# Matching a target minimum direct gap among crystals of space group P4/nmm that contain fluorine

To find which of 9 crystals of space group P4/nmm that contain fluorine came to a minimum direct gap of 7.4 eV, within 0.2 eV, candidates were calculated singly in GPAW with HSE06@PBE. The crystal structures had been relaxed with PBEsol before these calculations. The mean atomic mass was already known for each candidate and is listed below.

```
candidate  mean atomic mass (u)
SrAgTeF                   85.52
SrClF                     47.36
BaIF                      94.41
CaAgTeF                   73.64
BaSrF4                    50.16
BaClF                     63.93
CaClF                     31.51
BaCdAsF                   85.92
ZnPbPF                    80.64
```

The search was guided by a trend seen earlier for crystals of space group P4/nmm that contain fluorine: where the mean atomic mass was higher, the minimum direct gap was mostly smaller.

For the first candidate, BaIF, the result was 4.8 eV. To raise the value, CaAgTeF was calculated next, its mean atomic mass being 73.64 u and thus lower. The result was 2.3 eV. For CaAgTeF, the result departed from the target in spite of its mean atomic mass, so the rule of thumb did not fully hold. A candidate with a lower mean atomic mass was needed because the result was too low. SrClF, with 47.36 u, gave 7.3 eV. As this crystal met the target of 7.4 eV, it was taken as the result of the search.